The question is which of 9 crystals of space group Cc that contain oxygen has a minimum optical phonon frequency of 23 cm⁻¹, within 3 cm⁻¹. The minimum optical phonon frequency is calculated with MACE-MPA-0 in MACE, one candidate at a time.

For each candidate, the mean nearest-neighbour distance is known from earlier work. The table lists them.

<table>
<tr><th>candidate</th><th>mean nearest-neighbour distance (Å)</th></tr>
<tr><td>ZrSiN2O</td><td>1.7383</td></tr>
<tr><td>SiGeN2O</td><td>1.7067</td></tr>
<tr><td>TiSiN2O</td><td>1.7193</td></tr>
<tr><td>Na4GeO3</td><td>2.0983</td></tr>
<tr><td>Ca2YNbO6</td><td>2.0903</td></tr>
<tr><td>HfSiN2O</td><td>1.7317</td></tr>
<tr><td>ZrTiN2O</td><td>1.9726</td></tr>
<tr><td>SiSnN2O</td><td>1.7495</td></tr>
<tr><td>AlInO3</td><td>1.8400</td></tr>
</table>

Looking at earlier results for crystals of space group Cc that contain oxygen, the ones with a larger mean nearest-neighbour distance mostly show a lower minimum optical phonon frequency, so the mean nearest-neighbour distance serves as a guide in the choice.

First up is HfSiN2O, with a minimum optical phonon frequency of 112 cm⁻¹. That is too high, so the next candidate should have a larger mean nearest-neighbour distance: Ca2YNbO6, with 2.0903 Å. It gives 24 cm⁻¹. So this crystal is the one, found after two runs.